For AlAgS2 (I-42d), we look for the biaxial strain in the (100) plane that gives a density of 3.854 g/cm³ within 0.005 g/cm³. Each run is a calculation with r2SCAN in VASP 6.6.1. Each run must use one of the following settings: -2, -1, 0, +1 and +2 %.

At 0 %, the calculation yields 3.903 g/cm³.

Because the current value is too high and stretching a crystal usually lowers its density, the setting is moved accordingly. The run at +1 % gives 3.877 g/cm³.

The last two runs suggest, by a linear estimate, a setting of about +1.9 %. The closest one available is +2 %, and it yields 3.854 g/cm³.

This result lies within the tolerance of the target, and the search ends here.